# Screening crystals of space group P-6m2 for a target bulk modulus

We search 12 crystals of space group P-6m2 for a bulk modulus of 53.84 GPa. The tolerance is 5.00 GPa. Candidates are calculated one after the other with MACE-MPA-0+D3(BJ) in MACE 0.3.16.

Known values of formation energy from earlier calculations:

```
candidate	formation energy (eV/atom)
AlInAg2O4	-1.590
Y4As2Se3	-1.392
K2Hg2SbP	-0.272
MoTeSe	-0.463
GaInSeS	-0.565
Y2GaInO6	-2.861
InSe	-0.505
Sc2ZnSnO6	-2.554
WMoSe4	-0.648
In2SeS	-0.553
Al2SeS	-0.768
Ga2SeS	-0.656
```

Among crystals of space group P-6m2, those with a higher formation energy mostly have a lower bulk modulus, according to earlier results. The search uses this trend.

1. First, In2SeS: the bulk modulus is 33.19 GPa.
2. Below the target, the search moves to a lower formation energy and takes Al2SeS (-0.768 eV/atom). This gives 37.31 GPa.
3. A linear estimate from the last two results points to a formation energy near -1.631 eV/atom. The closest remaining candidate is AlInAg2O4 (-1.590 eV/atom). Its result is 135.17 GPa.
4. This is too high, so a crystal with a higher formation energy is next: Y4As2Se3, with -1.392 eV/atom. It gives 51.11 GPa.

This crystal matches the target of 53.84 GPa. No further candidates are needed.